The aim of this experiment is to find the strain along [001] under uniaxial stress at which Sr2TiO4 (I4/mmm) has a volume per atom of 13.590 Å³, with a tolerance of 0.007 Å³. The runs use PBEsol in CP2K 2026.2. Within this protocol, a run can be made at each of -1.5, -1, -0.5 and 0 %, and at no setting outside this list.

The first run, at 0 %, gives 13.609 Å³. So far the result is too high. It is known that stretching a crystal usually gives it more volume. The search therefore continues with -0.5 %, and the calculation returns 13.575 Å³. The target of 13.590 Å³ lies between the results for -0.5 % and 0 %, which are neighbouring settings, but neither result is within the tolerance. The closest is -0.5 %, with 13.575 Å³. A straight line between the two results reaches the target at about -0.28 %.